Our question: at what share of Ge replaced by Sn does the lattice parameter a of Si5Ge3 (Amm2) reach 4.0461 Å, within 0.0100 Å? We answer it with r2SCAN calculations in VASP. Keep in mind that we cannot pick any setting we like. Runs exist for 0, 33.3, 66.7 and 100 % and nothing else.

The first run is at 0 %. It gives 3.9048 Å.

We started at the extreme setting. The value was too low. So we can only move in one direction, and 66.7 % comes next. It gives 4.0461 Å.

The result lies within the tolerance. The search is over after two runs.